**The strain along [110] under uniaxial stress at which CdHgI2Br2 (P-4m2) reaches a given uniaxial stress**

Using PBE+D3(BJ) in VASP 6.6.1, we look for the strain along [110] under uniaxial stress that gives CdHgI2Br2 (P-4m2) a uniaxial stress of -0.033 GPa, within 0.007 GPa. For this question the available settings are -1, -0.5, +0.5 and +1 %, and the answer must be drawn from among them.

Starting at +0.5 %, we find 0.036 GPa. It helps here to recall that more stretching needs more tensile stress. The value obtained so far is too high, so the next run uses -1 %, on the side this indicates, and yields -0.066 GPa. A straight line through the last two runs reaches the target at about -0.51 %. The nearest setting available is -0.5 %, which gives -0.033 GPa. The result meets the target of -0.033 GPa within the tolerance, which ends the search after three runs.